Task: search 11 films that contain indium for a band gap of 0.584 eV within 0.050 eV, running PBEsol in the unnamed code for one candidate at a time. From earlier calculations, the candidates have the following values of mean nearest-neighbour distance.

| candidate | crystal structure | film | mean nearest-neighbour distance (Å) |
|---|---|---|---|
| InCuSe2(110) | I-42d | 6.1 Å | 2.40 |
| Na2In3AgS6(010) | C2/m | 5.7 Å | 2.55 |
| In2AuSn2(010) | – | 12 Å, In at the surface | 2.85 |
| ScInCu(11-20) | P6_3/mmc | 6.7 Å | 2.70 |
| AlInSbAs(11-20) | P3m1 | 10.8 Å | 2.54 |
| Al3In3SbAs3P2(10-10) | P31m | 18.6 Å | 2.47 |
| GaIn3AsN3(11-20) | P3m1 | 8.9 Å | 2.13 |
| Hf2In5(100) | P4/mbm | 5.1 Å | 3.02 |
| Zr3AlIn2(110) | P4/mmm | 6.5 Å | 2.99 |
| Li2ScInO4(100) | I-4m2 | 6.4 Å | 2.09 |
| In2Ag3BiO6(010) | C2/m | 5.1 Å | 2.05 |

Use the trend found earlier for films that contain indium: a larger mean nearest-neighbour distance mostly means a smaller band gap. Candidate 1 is Hf2In5(100), which gives 0.000 eV. This is too low, so a crystal with a smaller mean nearest-neighbour distance comes next: ScInCu(11-20), with a mean nearest-neighbour distance of 2.70 Å. It gives 0.000 eV. Since the value is too low, Al3In3SbAs3P2(10-10) follows, its mean nearest-neighbour distance being smaller at 2.47 Å. It yields 0.983 eV. A linear estimate places the target at about 2.56 Å in mean nearest-neighbour distance. Of the remaining crystals, Na2In3AgS6(010) (2.55 Å) is nearest. Result: 0.544 eV. Its value matches 0.584 eV within the tolerance, so this is the crystal looked for.